# Selecting from films that contain oxygen by ionisation energy

Aim: among 8 films that contain oxygen, find one with an ionisation energy of 6.66 eV, within 0.09 eV. Candidates are calculated one by one with PBEsol+D3(BJ) in GPAW 26.7.0. Geometries come from an earlier relaxation with LDA. Band gap of each candidate, from earlier calculations:

```
candidate	crystal structure	film	band gap (eV)
BaSrCuBrO2(11-20)	R3m	8.2 Å	1.58
Si4SeO7(110)	–	12 Å, Se at the surface	2.54
Si5Se2O8(001)	–	9 Å, Se at the surface	2.30
Si4SO7(110)	–	12 Å, S at the surface	3.10
GaInO3(0001)	R-3	18.6 Å	1.89
Mg2ZnO3(100)	P2_1/m	5.1 Å	0.98
MgZnO2(11-20)	R-3m	8.9 Å	1.21
SiO2(001)	–	9 Å, O at the surface	3.77
```

Earlier results for films that contain oxygen show that a larger band gap mostly goes with a higher ionisation energy. This guides the choice of the next candidate. First run on SiO2(001): 7.89 eV. Since the value is above the target, Si4SO7(110) follows, with its smaller band gap of 3.10 eV. It gives 7.07 eV. A straight line through the last two results puts the target at a band gap of about 2.76 eV. Nearest among those left: Si4SeO7(110) (2.54 eV), giving 6.60 eV. This crystal meets the target within tolerance, found after three runs. End of search.